The band gap of crystals that contain selenium: finding a match to a target

With MS2 in VASP, the band gap of 10 crystals that contain selenium is calculated in turn to find one within 0.100 eV of 2.675 eV. These calculations use structures previously relaxed with r2SCAN.

Known values of mean atomic mass for the candidates:

```
candidate  structure  mean atomic mass (u)
Mg6Te4SeS       C222                    64
CaSe       rock salt                    60
Mg2CdSe2S     Cmc2_1                    59
Mg2ZnSe2S     Cmc2_1                    51
Nb2Pd3Se8       Pbam                    87
Pb2SeS          R-3m                   131
Zn3Te2Se        Imm2                    88
Sn3Te2Se       P-3m1                   115
SnSeS             C2                    77
Mg2SeS          P3m1                    40
```

In earlier results for crystals that contain selenium, mean atomic mass and band gap mostly move in opposite directions, a higher mean atomic mass coming with lower values of band gap. The next candidate is chosen accordingly. The first result, for Sn3Te2Se, is 0.000 eV. That is too low, so a crystal with a lower mean atomic mass comes next: Mg2ZnSe2S, with 51 u. It gives 3.086 eV. By a straight line through the last two points, the target lies at a mean atomic mass near 60 u. The closest candidate left, CaSe at 60 u, yields 2.530 eV. A linear estimate from the last two results points to a mean atomic mass of about 58 u. The nearest remaining candidate is Mg2CdSe2S, at 59 u, which gives 2.690 eV. The search therefore ends here with the crystal sought.